## CoAgAu2 (Pmm2): setting the density of states near the Fermi level by changing the biaxial strain in the (001) plane

For CoAgAu2 (Pmm2), the biaxial strain in the (001) plane is changed until the density of states near the Fermi level is 1.107 states/eV per atom, within 0.006 states/eV per atom. All runs are done with PBE in VASP 6.6.1. Only the values 0, +0.5, +1 and +1.5 % can be sampled in the calculations.

A first run at 0 % yields 0.976 states/eV per atom.

Run one used the outermost setting, and the value came out too low. The remaining settings are all on one side. The search moved to +0.5 %. This run gave 0.985 states/eV per atom.

The step went the right way. Going further, to +1 %, gives 0.992 states/eV per atom.

The last step went the right way but not far enough. The next run is at +1.5 %, further on, and gives 1.104 states/eV per atom.

This is within the tolerance of the target. The search ends here.

The runs are collected in the table that follows, in the order they were carried out.

| strain (%) | DOS within 0.2 eV of the Fermi level (states/eV per atom) |
|---|---|
| 0 | 0.976 |
| 0.5 | 0.985 |
| 1 | 0.992 |
| 1.5 | 1.104 |